**Target formation energy in crystals that contain magnesium**

The question is which of 11 crystals that contain magnesium has a formation energy of -0.9783 eV/atom, within 0.0900 eV/atom. The formation energy is calculated with PBEsol in the unnamed plane-wave code, one candidate after the other.

Earlier calculations provide the volume per atom for all candidates, as listed here.

| candidate | volume per atom (Å³) |
|---|---|
| BaMg3Nb2Al2O12 (I4mm) | 12.51 |
| MgAu2 (cubic Laves) | 18.90 |
| SrMgMoPbO6 (I-4) | 12.31 |
| Mg6AgSb (Amm2) | 21.48 |
| MgZrInNi2 (Cmmm) | 16.45 |
| MgSiO3 (Imm2) | 8.65 |
| MgZn5S6 (Pmm2) | 19.74 |
| MgPb2TeO6 (Fm-3m) | 12.67 |
| Mg3CoO4 (Pm) | 11.71 |
| MgCoPb2O4 (P4/mmm) | 14.27 |
| MgZnCd2S4 (Pm) | 22.74 |

The choice follows a trend seen in earlier results for crystals that contain magnesium. When the volume per atom is larger, the formation energy is mostly higher too.

First we calculate MgPb2TeO6. The formation energy is -1.5065 eV/atom. This is too low. So a crystal with a larger volume per atom is next: MgCoPb2O4, with 14.27 Å³. It gives -1.0391 eV/atom. The search is complete. This is the crystal it was looking for.